To find the pressure that brings the density of ScNbO4 (P-4m2) to 5.33 g/cm³ (tolerance 0.01 g/cm³), we ran a series of PBE calculations in VASP 6.6.1. Within this study, runs can be made at 0, 2, 4 and 6 GPa and at no other setting.

The first run, at 0 GPa, gives 5.15 g/cm³. At this stage the result was too low. It is known that pressure raises the density, so 2 GPa was chosen next, giving 5.21 g/cm³. At 6 GPa, the setting closest to the linear estimate of 6.0 GPa, the result is 5.33 g/cm³. Since this result is within the tolerance, no further runs were needed. In total, the search took three runs.

The runs described above are listed below in the order in which they were performed.

| pressure (GPa) | density (g/cm³) |
|---|---|
| 0 | 5.15 |
| 2 | 5.21 |
| 6 | 5.33 |